The pressure is sought at which the minimum direct gap of Ba2SiO4 (Pnma) reaches 5.49 eV, within 0.01 eV. This is answered by calculations with r2SCAN+D3(BJ) in the unnamed code. No settings other than 0, 1.5, 3 and 6 GPa can be used for the runs.

At 3 GPa, a first value of 5.55 eV is obtained. This is too high. From one run, the direction is not known. So a second run is made at 0 GPa. It gives 5.44 eV. The target is placed at about 1.4 GPa by a straight line through the last two runs. The run at 1.5 GPa, the nearest setting, gives 5.50 eV. The result is close enough to 5.49 eV, and the search is complete.